At which share of P replaced by As does the transverse speed of sound of ThP (CsCl type) come to 2.161 km/s, within a tolerance of 0.010 km/s? To answer this, a series of PBEsol calculations was run in the unnamed plane-wave code. Calculations are available only at 0, 25, 50, 75 and 100 %, so the answer can be given only in terms of these settings.

The first run, at 0 %, gives 2.266 km/s. The opening run used a setting at the limit of the range, and its value turned out to be too high. This left only one side of the range open, so the search moved on to 25 %, where the value was 2.207 km/s.

A straight line through the last two runs reaches the target at about 44 %. The nearest available setting is 50 %, which gives 2.155 km/s. This falls within the tolerance around the target of 2.161 km/s, so the search closes after three runs.